This search runs through 11 crystals that contain vanadium one by one. It stops at a density of states near the Fermi level of 0.50 states/eV per atom, within 0.03 states/eV per atom. All calculations use PBEsol in SIESTA.

Each candidate has a volume per atom from earlier calculations. These are listed below.

| candidate | volume per atom (Å³) |
|---|---|
| TaVH (Cm) | 11.08 |
| YVCoAu (Amm2) | 18.26 |
| VGaNi2 (Heusler) | 11.83 |
| VO2 (I4_1/amd) | 10.64 |
| TaVRu2 (P4/mmm) | 14.35 |
| VMoC2 (P4/mmm) | 9.60 |
| VMoN2 (P-6m2) | 9.19 |
| Sr2VMnO6 (P4/mmm) | 11.00 |
| TiVAl2 (P4/mmm) | 14.89 |
| TaVN2 (P-6m2) | 9.63 |
| TiVGe2 (P-6m2) | 14.98 |

Earlier results cover crystals that contain vanadium. In these, the density of states near the Fermi level is mostly higher where the volume per atom is larger. The search uses this as a guide. Candidate one is VGaNi2. Result: 0.89 states/eV per atom. The value lies above the target. A candidate with a smaller volume per atom is needed. VMoC2, at 9.60 Å³, gives 0.54 states/eV per atom. Linear estimate for the volume per atom: about 9.35 Å³. Nearest remaining candidate: VMoN2, at 9.19 Å³. Result: 0.52 states/eV per atom. This is the crystal sought. The search ends.